To find a crystal with a band gap of 2.228 eV (within 0.080 eV) among 11 crystals of space group P3m1 that contain sulfur, I ran r2SCAN0 calculations in VASP, one candidate after another. Bear in mind that the structures were relaxed with a different method, PBE, before these runs.

We already have the mean atomic mass for all of them, as listed here.

```
candidate   mean atomic mass (u)
NaLiSO                        19
Zn3TeSeS                      72
Pb8Te3Se4S                   149
Hg6SeS5                      120
Zn3CdSe2S2                    66
CsLiSO                        47
Zn6SeS5                       53
MgZn2S3                       42
RbLiSO                        35
Cd8Te3Se4S                   102
Cd3TeSeS                      96
```

Within crystals of space group P3m1 that contain sulfur, earlier results point to a smaller band gap for those with a higher mean atomic mass in most cases, so I used that as a guide. MgZn2S3 was calculated first and gave a band gap of 4.463 eV. Since the result is above the target, I picked Hg6SeS5, whose mean atomic mass is higher, at 120 u. It came out at 0.824 eV. Fitting a straight line to the last two results gives a mean atomic mass of 90 u or so for the target. Among the rest, Cd3TeSeS is closest at 96 u, and its value came to 1.719 eV. A linear estimate from the last two points suggests a mean atomic mass of roughly 82 u. The closest remaining candidate is Zn3TeSeS at 72 u, which gave 2.237 eV. This crystal fits the target, so no further candidates needed checking.